This work finds, by r2SCAN calculations with the unnamed plane-wave code, the biaxial strain in the (0001) plane for which the minimum optical phonon frequency of Ti2AlCuO6 (R3) equals 85.54 cm⁻¹ to within 1.00 cm⁻¹. Within this study, simulations are restricted to -2.25, -1.5, -0.75 and 0 %.

The first run, at −0.75 %, gives 89.87 cm⁻¹. The value exceeds the target. Since a single run gives no direction, we try −2.25 % next, obtaining 104.27 cm⁻¹. Next comes 0 %, the setting closest to the linear estimate of about −0.30 %. It gives 84.99 cm⁻¹. Since this matches the target of 85.54 cm⁻¹ within the tolerance, no further runs are needed.